Using MACE-MPA-0 in MACE, we look for the biaxial strain in the (001) plane that brings the strain normal to the plane of Cr6CdGe (Pm-3) to -0.695 %, within 0.100 %. Here the calculation accepts only a few settings, namely -1.6, -0.8, +0.8 and +1.6 %.

At -0.8 %, our first run yields 0.737 %. The last value is too high, and a crystal that is stretched in a plane usually gets thinner across it. So we step to +1.6 %, where the calculation returns -1.384 %. A straight line through the last two runs reaches the target at about +0.82 %. The nearest available setting is +0.8 %, which gives -0.743 %. The result matches -0.695 % within the tolerance, which ends the search.